Finding the strain along [0001] under uniaxial stress at which KZnAs (P6_3/mmc) reaches a target mean nearest-neighbour distance

Using Quantum ESPRESSO 7.5 with PBEsol, we search for the strain along [0001] under uniaxial stress that gives KZnAs (P6_3/mmc) a mean nearest-neighbour distance of 2.7981 Å, accepting any result within 0.0008 Å of this value. Only the settings 0, +1.2, +2.4 and +3.6 % are admissible in the runs, which means that the search proceeds over these values alone.

At 0 %, the starting point of the search, the result is 2.7817 Å. As the current result is too low and stretching a crystal usually moves its atoms apart, the search continues on the side this indicates, with +1.2 %. That run gives 2.7853 Å. Since the previous step was in the right direction but too short, we proceed to +2.4 %, where the result is 2.7912 Å. A straight line through the last two runs reaches the target at about +3.8 %. The nearest available setting is +3.6 %, and there the calculation gives 2.7976 Å. Since this falls inside the tolerance, the search ends, after four runs in total.